## Finding the share of Zr replaced by Hf that gives BaZrS3 (Pnma) a target volume per atom

The task is to find the share of Zr replaced by Hf that puts the volume per atom of BaZrS3 (Pnma) at 25.133 Å³, with a tolerance of 0.030 Å³. We calculate with r2SCAN, using VASP. The available settings are 0, 25, 50, 75 and 100 %. There are no runs at any other setting.

The first run is at 50 % and gives 24.836 Å³. 25 % next, since the result is too low and a single run shows no direction. It gives 24.988 Å³. Draw a straight line through the last two points: it hits the target near 1 %. We take 0 %, the closest setting, and get 25.145 Å³. This lies within the tolerance of the target, and the search is done.

The table lists every run described above, in the order in which they were made.

```
share replaced (%),volume per atom (Å³)
50,24.836
25,24.988
0,25.145
```